Target lattice parameter a of Al4NiIr2Ru (R-3m): scan over share of Al replaced by Fe

This search looked for the share of Al replaced by Fe at which Al4NiIr2Ru (R-3m) had a lattice parameter a of 4.1883 Å, within 0.0003 Å. All runs used PBEsol in the unnamed plane-wave code. Runs were limited to 0, 3.57, 6.25 and 25 %, and the answer was sought among these settings only.

A first run was made at 6.25 %. It gave 4.1875 Å. The value was below the target. Since a single run gave no direction, we tried 0 % next, which gave 4.1891 Å. A straight line through the last two runs reached the target at about 3.1 %. The nearest available setting was 3.57 %, which gave 4.1884 Å. This was close enough to the target, and we stopped the search at that point.